Finding a crystal with a given density among crystals that contain tellurium

Calculations with PBEsol in VASP 6.6.1 were run on 12 crystals that contain tellurium, one at a time, to find one whose density reached 5.004 g/cm³ within 0.200 g/cm³.

The table gives the known mean atomic mass of every candidate.

| candidate | structure | mean atomic mass (u) |
|---|---|---|
| Li3GaPbTe4 | P-43m | 89.8 |
| GeSb2Te2S2 | I-4m2 | 90.8 |
| Mg8TeSeS6 | Pm | 37.1 |
| Mg4HgTe5 | R3m | 93.6 |
| AlInCdTe2S2 | C2 | 81.9 |
| CaZnTe2 | R-3m | 90.2 |
| Zn3TeSe2 | P-3m1 | 80.3 |
| Zn5CdTeSeS4 | Cm | 64.5 |
| TaNbW2Te8 | Pm | 138.5 |
| Ni2RhTe4 | C2/m | 104.4 |
| KNa3In4Te8 | P422 | 99.3 |
| ZnIn2Te2Se2 | Fmm2 | 101.2 |

Among crystals that contain tellurium, a higher mean atomic mass had mostly gone with a higher density in earlier results. The search was steered by this.

Started with TaNbW2Te8, which gave 9.140 g/cm³.

Above target, so the search went to AlInCdTe2S2, whose mean atomic mass of 81.9 u is lower. Result: 4.767 g/cm³.

To bring the value up toward the target, a higher mean atomic mass was tried: Li3GaPbTe4, at 89.8 u, which gave 4.899 g/cm³.

That matched the target of 5.004 g/cm³ within the tolerance, and the search among crystals stopped here.